Which biaxial strain in the (001) plane brings the in-plane stress of CaZnO2 (Pmmn) to 6.27 GPa, within 0.70 GPa, can be answered with PET-OMAD-S calculations in UPET 0.3.1, and that is what was done here. The calculations can only be done at -2.4, -1.2, +1.2 and +2.4 %, not at values in between.

Starting at -1.2 %, the calculation yields -3.44 GPa. The value so far is too low, and since more stretching needs more tensile stress, the next setting to try is +2.4 %, which gives 6.11 GPa. This is close enough to the target of 6.27 GPa, and the search ends after two runs.